Target: a gap between filled and empty levels of 1.189 eV for ZnTe (zinc blende), within 0.002 eV, reached by adjusting the share of Zn replaced by Cd. Each run is a PBEsol calculation in the unnamed plane-wave code. Runs can be performed at the following settings only: 0, 3.7, 6.25 and 12.5 %.

At 3.7 %, the first result is 1.193 eV. This lies above the target. For a second point, the run at 0 % gives 1.238 eV. The last change moved away from the target, so the other side is tried: at 12.5 %, 1.081 eV is obtained. The results at 3.7 % and 12.5 % bracket the target. At 6.25 %, in between, 1.183 eV is obtained. The search ends without a match. Between 3.7 % and 6.25 %, which are adjacent settings, the target of 1.189 eV is crossed, but neither result is within the tolerance. Closest: 3.7 %, giving 1.193 eV. By linear interpolation, the target would be reached at about 4.7 %.